Search among crystals that contain zinc for a specified formation energy

To find which of 10 crystals that contain zinc reaches a formation energy of −2.4718 eV/atom (within 0.0700 eV/atom), candidates were run one by one with MACE-MPA-0 in MACE. Below are the candidates with their volume per atom, obtained in earlier calculations.

| candidate | structure | volume per atom (Å³) |
|---|---|---|
| ZnGa2O4 | spinel | 10.81 |
| ZnBe10CdO12 | P1 | 8.18 |
| EuZnTe2 | R-3m | 29.80 |
| Zn4Cu4AsP3 | P-43m | 15.85 |
| ZnCdSn4O10 | Amm2 | 14.10 |
| ZrZn4Bi2P2 | P4/mmm | 23.31 |
| ZnCdSiGeO6 | Pc | 9.67 |
| Zn3CdTe2Se2 | P-4m2 | 28.27 |
| MgZnHg2Te4 | Pmm2 | 34.60 |
| Zn2CdO3 | Cm | 13.80 |

Earlier results for crystals that contain zinc show that those with a larger volume per atom mostly have a higher formation energy. This guides the choice of candidates. First up is ZnCdSiGeO6, at −1.7859 eV/atom. The value is above target. A smaller volume per atom should help, so ZnBe10CdO12 (volume per atom 8.18 Å³) was run next and gives −2.4988 eV/atom. Target of −2.4718 eV/atom met. This crystal is the one the search was after.